Calculations with PBE in GPAW 26.7.0 were used to find at which shear strain between [001] and [100] the mean nearest-neighbour distance of LaMn2Ge2 (I4/mmm) came to 2.5793 Å, within 0.0010 Å. Only the settings 0, +1.12, +2.25 and +3.38 % were open to calculation.

The first run, at 0 %, gave 2.5969 Å. At the outermost setting, the first run had returned a value above the target. The search continued on the one remaining side with +2.25 %, which gave 2.5834 Å. From the last two runs, a linear estimate placed the target at roughly +2.9 %. The nearest setting available was +3.38 %, which gave 2.5765 Å. The search ended without a matching setting. Between +2.25 % and +3.38 %, which were adjacent, the results bracketed 2.5793 Å without either lying within the tolerance. The nearest value, 2.5765 Å, belonged to +3.38 %. A straight line through both results crossed 2.5793 Å near +2.9 %.